Search among crystals that contain indium for a wanted mean nearest-neighbour distance

Target mean nearest-neighbour distance 2.234 Å, tolerance 0.020 Å, among 9 crystals that contain indium. Calculations one candidate at a time, SevenNet-0 in SevenNet.

Listed below, the mean atomic mass of every candidate, known beforehand.

```
candidate          mean atomic mass (u)
In5As3P2 (R3m)                     86.1
AlIn3N4 (R3m)                      53.4
LiNb2InN4 (I-4m2)                  45.5
Ga2In2AsP3 (R3m)                   67.1
Y3InPN3 (P4/mmm)                   56.8
YAlIn2N4 (Pmm2)                    50.2
AlIn2AsN2 (P3m1)                   59.9
InCuAgPt (Pmmm)                   120.3
Sc6InN7 (C2/m)                     34.5
```

Earlier results for crystals that contain indium show that a higher mean atomic mass mostly goes with a larger mean nearest-neighbour distance. This guides the choice of the next candidate.

1. Run 1: Ga2In2AsP3. Result 2.458 Å.
2. Since the value is above the target, LiNb2InN4 follows, with its lower mean atomic mass of 45.5 u. It gives 2.183 Å.
3. A straight line through the last two results puts the target at a mean atomic mass of about 49.5 u. Nearest among those left: YAlIn2N4 (50.2 u), giving 2.239 Å.

This crystal meets the target within tolerance, found after three runs. End of search.